Target: a density of 2.94 g/cm³ for AlB2N3 (Cm), tolerance 0.01 g/cm³. Variable: biaxial strain in the (001) plane. Calculations: rev-vdW-DF2 in VASP 6.6.1. Only the settings -1, 0, +1 and +2 % can be run.

The search starts at 0 %, which gives 2.89 g/cm³.

Stretching a crystal usually lowers its density. With the value too low, this points to -1 % as the next setting. Result: 2.94 g/cm³.

The result meets the target of 2.94 g/cm³ within tolerance. The search ends after two runs.